# Finding the biaxial strain in the (001) plane at which Hf3Ti2TaN6 (C2/m) has a desired mean nearest-neighbour distance

Using VASP 6.6.1 with r2SCAN, we searched for the biaxial strain in the (001) plane that brought the mean nearest-neighbour distance of Hf3Ti2TaN6 (C2/m) to 2.1610 Å, within a tolerance of 0.0050 Å. Only the settings -4.5, -3, -1.5 and 0 % were available for the calculations.

The first run, at 0 %, gave 2.1878 Å. The result was too high, so the next setting was taken on the side indicated by the relation that stretching a crystal usually moves its atoms apart. -3 % was then calculated, giving 2.1455 Å.

A linear estimate from the last two runs placed the target near -1.9 %. The run at -1.5 %, the closest available setting, yielded 2.1710 Å. Between -3 % and -1.5 %, two adjacent settings, the result crossed the target of 2.1610 Å without either value falling within the tolerance. The nearest result, 2.1710 Å, was obtained with -1.5 %. By linear interpolation, the target corresponded to about -2.1 %.